You wanted to know at which biaxial strain in the (001) plane VAlFe2 (Heusler) has a density of 7.124 g/cm³, to within 0.010 g/cm³. I ran SCAN in VASP 6.6.1 at several settings to find out. Runs are possible at -1, -0.5, 0, +0.5 and +1 % and at no setting in between.

Starting at 0 %, the calculation gave 7.020 g/cm³. With the current value too low, and given that stretching a crystal usually lowers its density, the sensible next step was -1 %. It produced 7.129 g/cm³. Since that falls inside the tolerance, no further runs were needed. In total it took two runs.